We search 10 crystals that contain chlorine for a formation energy of -1.65 eV/atom, within 0.04 eV/atom. Each candidate needs its own calculation. These use rSCAN in VASP.

The following table gives the known mean atomic mass of every candidate.

```
candidate  structure  mean atomic mass (u)
NaClO3        P2_1/m                  21.3
Ba2NaClO6      Fm-3m                  42.9
Ba2SbCl         R-3m                 108.0
Ba2NCl          R-3m                  81.0
LiTlCl3        Fm-3m                  63.5
Ba2PCl          R-3m                  85.3
Cs2SnCl6       Fm-3m                  66.4
NaTlCl3        Fm-3m                  66.7
KClO3         P2_1/m                  24.5
CsTlCl3        Fm-3m                  88.7
```

The choice is guided by earlier results for crystals that contain chlorine. In those, the mean atomic mass and the formation energy mostly move in opposite directions. A higher mean atomic mass therefore points to a lower formation energy.

We start with NaTlCl3. The result is -1.20 eV/atom. The result is above the target. The next candidate should have a higher mean atomic mass. We take CsTlCl3, whose mean atomic mass is 88.7 u. It gives -1.53 eV/atom. The last result is too high. We therefore try Ba2SbCl, whose mean atomic mass of 108.0 u is higher. This gives -1.87 eV/atom. The search ends here without a match. Based on the results so far and the rule that guided the search, the wanted crystal should have a mean atomic mass between 88.7 u and 108.0 u. None of the untried candidates has a mean atomic mass in that range. The closest result was that of CsTlCl3, with -1.53 eV/atom. The search took three runs in total.